**Search over thickness of a film with (10-10) faces for the work function of CoCuSn2 (P-3m1)**

For CoCuSn2 (P-3m1), the thickness of a film with (10-10) faces giving a work function of 4.381 eV, within 0.002 eV, was sought. The runs used r2SCAN in VASP. Runs were available for 3.4, 6.9, 10.3 and 13.8 Å, and only for these.

Starting at 10.3 Å, the calculation returned 4.377 eV. The value was below the target. With one run only the direction was unknown, so 13.8 Å was tried next, giving 4.366 eV. The step had moved away from the target. The next run was therefore at 6.9 Å, on the other side, and gave 4.381 eV. Since this met the target within the tolerance, the search was complete after three runs.

The table below lists each run described above, in chronological order.

| thickness (Å) | work function (eV) |
|---|---|
| 10.3 | 4.377 |
| 13.8 | 4.366 |
| 6.9 | 4.381 |